It was to be determined at which biaxial strain in the (001) plane the density of ScN (rock salt) comes to 4.29 g/cm³ within 0.01 g/cm³. Calculations were performed with SIESTA at the WC level. Runs are available at 0, +1.2, +2.4 and +3.6 % only.

At +2.4 %, a value of 4.21 g/cm³ was obtained in the first run. So far the result is too low. It is known that stretching a crystal usually lowers its density. Accordingly, 0 % is chosen as the next setting, and 4.37 g/cm³ is obtained.

According to a straight line through the last two runs, the target lies at about +1.2 %. The closest setting available, +1.2 %, gave 4.29 g/cm³. The target of 4.29 g/cm³ is thus met within the tolerance, and the search is ended after three runs.